We ask what biaxial strain in the (001) plane brings the density of states near the Fermi level of Ti3WSi3Ge (Pm) to 0.497 states/eV per atom, allowing a deviation of 0.007 states/eV per atom. The answer is sought through calculations with r2SCAN in the unnamed code. Only the settings -1.2, 0, +1.2 and +2.4 % are open to calculation, which means that the value in question has to be located within this fixed set.

The first run, at 0 %, gives 0.450 states/eV per atom. As the result is too low and one run is not enough to tell the direction, we try -1.2 % next, which gives 0.424 states/eV per atom. A straight line through the last two runs reaches the target at about +2.2 %. The nearest available setting is +2.4 %, which gives 0.567 states/eV per atom. Drawing a straight line through the last two points, one expects the target near +0.6 %. The run at +1.2 %, the nearest setting to this, yields 0.497 states/eV per atom. The value is within the tolerance, so the search stops at this point.